Aim of this series: the biaxial strain in the (010) plane giving AuGe4 (Ccce) a volume per atom of 19.60 Å³ within 0.03 Å³, found from runs with PBEsol in CP2K. The runs were limited to -1.2, 0, +1.2 and +2.4 %. No other settings were possible.

A first calculation at −1.2 % gave 19.10 Å³.

Result too low. Because stretching a crystal usually gives it more volume, the search moved to 0 %, which returned 19.28 Å³.

A straight line through the last two runs reached the target at about +2.1 %. The nearest available setting was +2.4 %, which gave 19.61 Å³.

That met the target within the tolerance. The search was closed after three runs.